This section searches for the biaxial strain in the (001) plane at which Sr2RuSnO6 (I4/m) has a mean nearest-neighbour distance of 2.149 Å, within 0.001 Å. The runs use MACE-MPA-0 in MACE 0.3.16. Results are available for 0, +1.2, +2.4 and +3.6 %, and nowhere in between.

First, at 0 %: 2.145 Å.

It is known that stretching a crystal usually moves its atoms apart. With the current value too low, the next setting is +1.2 %, and it gives 2.149 Å. That result is close enough to 2.149 Å, and the search stops after two runs.